At what thickness of a film with (11-20) faces does GaInF6 (R-3) reach a minimum direct gap of 4.11 eV, within 0.03 eV? I worked it out with r2SCAN+D3(BJ)-ATM calculations in the unnamed code. I can only run the calculations at 5.2, 7.8, 10.3 and 12.9 Å, so the answer has to come from one of those settings.

First I tried 10.3 Å. That gives 4.23 eV. This is above the target, but one run isn't enough to know where to go, so the second run was at 5.2 Å, giving 4.68 eV.

That moves the value the wrong way, so I went to 12.9 Å instead. The result is 4.13 eV. This is close enough to 4.11 eV, so no further runs were needed.